Setting the lattice parameter c of Pt2Si (I4/mmm) with the share of Si replaced by Ge: a worked example

Here is our question. At which share of Si replaced by Ge does the lattice parameter c of Pt2Si (I4/mmm) reach 6.185 Å, within 0.020 Å? We answer it with PBE calculations in the unnamed code. Only the following settings can be chosen for a run: 0, 25, 50, 75 and 100 %.

First we try 100 %. We obtain 6.419 Å.

The first run sat at one end of the range of settings, and its result came out too high. That leaves settings on one side only. The next run, at 50 %, gives 6.177 Å. This result is within the tolerance. No more runs are needed.